Among 10 crystals that contain aluminium, one with a density of 3.3 g/cm³, within 0.2 g/cm³, was sought. Candidates were calculated one after another with r2SCAN, using the unnamed code. The mean atomic mass was already known for each candidate and is listed below.

```
candidate          mean atomic mass (u)
Ta2Al3Pt (R-3m)                  106.32
AlCu2Mo3 (P4/mmm)                 73.65
Al3GaPt2 (Pn-3m)                  90.14
AlBN2 (R3m)                       16.45
MnAlNi2 (Heusler)                 49.83
Al3Ag (P4/mmm)                    47.20
Al3NiIrRu (P4mm)                  72.15
Al2Ga2InSb5 (R3m)                 91.70
ScAlCu2SeS3 (P1)                  46.77
AlRh (WC type)                    64.95
```

The search was guided by a trend seen earlier for crystals that contain aluminium: where the mean atomic mass was higher, the density was mostly higher as well. The calculation for Al3NiIrRu, the starting candidate, gave 9.3 g/cm³. The value lay above the target, so AlBN2, with a lower mean atomic mass (16.45 u), followed. It gave 3.3 g/cm³. The search ended here, since this was the crystal that had been sought.